### Value of biaxial strain in the (110) plane giving a required in-plane stress for Cu2ZnSnSe4 (I-42m)

The in-plane stress of Cu2ZnSnSe4 (I-42m) is to reach 1.393 GPa, within 0.300 GPa, by choice of the biaxial strain in the (110) plane. Runs use HISS in the unnamed plane-wave code. The settings open to calculation are -2, -1, +1 and +2 %, and no others.

First run at +2 %: 2.479 GPa.

So far the result is too high, and because more stretching needs more tensile stress, the search moves to -1 %: -1.259 GPa.

By a straight line through the last two runs, the target lies near +1.1 %. At +1 %, the nearest available setting, the result is 1.265 GPa.

That is close enough to the target, so the search stops here.